The goal is a mean nearest-neighbour distance of 2.1414 Å for TiMoN2 (P-6m2), within 0.0020 Å. We look for the biaxial strain in the (10-10) plane that gives it. The runs use PET-OMat-S in UPET. Nothing between the listed points is computed. The available settings are -3, -2, -1 and 0 %.

First try: 0 %. That gives 2.1548 Å. The value came out too high. What we know is that stretching a crystal usually moves its atoms apart. So -2 % is the sensible next step. It gives 2.1290 Å.

The last two runs define a straight line. That line reaches the target around -1.0 %. So we go to -1 %, which gives 2.1419 Å. That is close enough to the target. The search took three runs.